This search goes through 8 mercury-doped crystals to find a change in volume per atom of 5.19 % within 0.20 %. The calculations use SevenNet-0 in SevenNet, one candidate at a time.

Earlier calculations provide the distance to the site's neighbours for every candidate. The following table collects these values.

| candidate | crystal structure | defect | mean distance to neighbours (Å) |
|---|---|---|---|
| LaYAl2O6 | Imm2 | Hg-doped, cell of 40 atoms | 2.2229 |
| BaCd11 | I4_1/amd | Hg-doped, cell of 24 atoms | 3.2982 |
| AlInCdO4 | R3m | Hg-doped, +1.5% biaxial strain in the (0001) plane, cell of 28 atoms | 2.3591 |
| InAuSb2 | P3m1 | Hg-doped, cell of 36 atoms | 2.8874 |
| ScZnAlO4 | R3m | Hg-doped, cell of 28 atoms | 2.2186 |
| AlInS3 | R32 | Hg-doped, cell of 30 atoms | 2.9422 |
| InCuO2 | R-3m | Hg-doped, cell of 28 atoms | 2.4080 |
| Mg2ZnSe2S | Cmc2_1 | Hg-doped, cell of 48 atoms | 2.6465 |

Earlier results for mercury-doped crystals show that those with a larger distance to the site's neighbours mostly have a smaller change in volume per atom. This guides the choice among the candidates. The first calculation, for Hg-doped AlInCdO4, gives 0.65 %. This result is too low, so the next candidate should have a smaller distance to the site's neighbours. It is Hg-doped ScZnAlO4, with a distance to the site's neighbours of 2.2186 Å, and gives 5.28 %. This value is within the tolerance. The search ends with this crystal, after two runs.